# Finding the strain along [0001] under uniaxial stress that sets the volume per atom of Zn2TeS (R3m)

For Zn2TeS (R3m), the strain along [0001] under uniaxial stress is adjusted until the volume per atom comes to 24.82 Å³, within 0.02 Å³. The volume per atom is calculated with PBE in VASP. Runs are available only at 0, +0.75, +1.5 and +2.25 %.

The search starts at 0 %. The result is 24.73 Å³. So far the result is too low. Because stretching a crystal usually gives it more volume, the search moved to +1.5 %. That run gave 24.93 Å³. A straight line through the last two runs reaches the target at about +0.68 %. The nearest available setting is +0.75 %. It gives 24.83 Å³. The target of 24.82 Å³ is reached within the tolerance. The search ends here after three runs.